Finding the thickness of a film with (100) faces that gives WMoSi4 (C2/m) a wanted density of states near the Fermi level

At which thickness of a film with (100) faces does the density of states near the Fermi level of WMoSi4 (C2/m) reach 0.575 states/eV per atom, within 0.040 states/eV per atom? This is answered with PBE calculations in VASP 6.6.1. Only the following settings can be run: 3.9, 7.9, 11.8 and 15.7 Å.

A first calculation at 3.9 Å gives 1.128 states/eV per atom. Next run: 7.9 Å, which gives 0.549 states/eV per atom. It was chosen because the first run used a setting at one end of the range and gave too high a value, so all remaining candidates lie on one side. With this, the target 0.575 states/eV per atom is met within the tolerance. The search is complete.